Searching among crystals of space group I4/mmm for a crystal with a chosen Debye temperature

Among 14 crystals of space group I4/mmm, one with a Debye temperature of 491 K within 20 K is sought. The calculations use r2SCAN in the unnamed code, one candidate at a time.

From earlier calculations, mean nearest-neighbour distance is already known for each candidate:

| candidate | mean nearest-neighbour distance (Å) |
|---|---|
| AlCd2Cu5 | 2.56 |
| HfTa3C4 | 2.25 |
| ThRu2Ge2 | 2.61 |
| TiMo2 | 2.69 |
| Nb2W3 | 2.77 |
| LiNi8 | 2.43 |
| BaO2 | 1.88 |
| TaAl3 | 2.71 |
| Ti2NbCN2 | 2.13 |
| ZrPt8 | 2.80 |
| TiIr3 | 2.73 |
| ZrV2C3 | 2.05 |
| Ta3NbC4 | 2.23 |
| WSi2 | 2.59 |

Guiding the choice is a rule from earlier results for crystals of space group I4/mmm: as mean nearest-neighbour distance rises, Debye temperature mostly falls.

1. A first calculation on TiIr3 yields 436 K.
2. Since the result is too low, ThRu2Ge2 is chosen next for its smaller mean nearest-neighbour distance of 2.61 Å, and it gives 343 K.
3. That is further from the target than before, so the mean nearest-neighbour distance of ThRu2Ge2 did not predict it well. The search continues. Since the result is too low, LiNi8 is chosen next for its smaller mean nearest-neighbour distance of 2.43 Å, and it gives 497 K.

Here the result is within the tolerance around the target 491 K, so this is the crystal sought.